# A screen of crystals of four elements by minimum direct gap

To find a crystal with a minimum direct gap of 1.91 eV, within 0.10 eV, candidates from a set of 12 crystals of four elements are calculated one by one. The calculations use LAK in VASP. Listed below is the formation energy for each candidate, known from calculations carried out earlier.

```
candidate	structure	formation energy (eV/atom)
MgZn2SeS2	P3m1	-1.2313
TiPbSO2	P4/mmm	-2.0049
HfTiSi2O8	I-4m2	-3.3152
LiTaCu2Se4	P-42m	-0.8198
AlIn3B2N6	Cm	-0.3038
LiV4BiO12	P-1	-2.4269
AlInCdO4	R3m	-2.2365
TaPbSbO6	F-43m	-2.2102
Mg2Cd2TeSe3	Cm	-1.0286
Ca2LaGeP	P4mm	-0.5590
AlInSbP	P3m1	-0.3755
K2TaNbO6	P4/mmm	-2.9585
```

Within crystals of four elements, previous results show an opposite trend between the two properties: as the formation energy increases, the minimum direct gap mostly decreases. The next candidate is chosen with this in mind.

1. AlInSbP is calculated first, with a result of 0.59 eV.
2. That is below the target. The next candidate therefore has a lower formation energy: TiPbSO2, at −2.0049 eV/atom, which gives 0.74 eV.
3. Too low, so the next choice is K2TaNbO6, whose formation energy is lower (−2.9585 eV/atom). The result is 2.49 eV.
4. A linear estimate from the last two results places the target near a formation energy of −2.6424 eV/atom. The closest remaining candidate is LiV4BiO12, at −2.4269 eV/atom. It gives 1.97 eV.

The search stops here, since this crystal is the one that was looked for.